### Maximum zone-centre phonon frequency without LO shift among crystals of space group P6_3/mmc

Which of 14 crystals of space group P6_3/mmc has a maximum zone-centre phonon frequency without LO shift of 739.5 cm⁻¹, within 20.0 cm⁻¹? The maximum zone-centre phonon frequency without LO shift is calculated with PBE in CP2K, one candidate at a time. Earlier calculations already provide the volume per atom for each candidate. These values are:

```
candidate  volume per atom (Å³)
La2Ge                      29.5
La2Sn                      33.1
La2Pb                      34.0
InCuO2                     14.5
ScInS3                     23.6
Hf3Sb                      21.8
AlInO3                     11.3
ScN                        13.5
AuCl                       30.3
AlW2N                      12.9
TiGe                       21.8
ScInSe3                    27.5
Ba3BiN                     36.2
MoP2                       16.7
```

For crystals of space group P6_3/mmc, earlier results indicate that the maximum zone-centre phonon frequency without LO shift is mostly lower where the volume per atom is larger. The choice of candidates follows this trend. The search begins with TiGe, which gives 311.8 cm⁻¹. Below target, so the search moves to AlInO3, with a smaller volume per atom (11.3 Å³), and obtains 747.5 cm⁻¹. This crystal meets the target of 739.5 cm⁻¹, and the search stops here.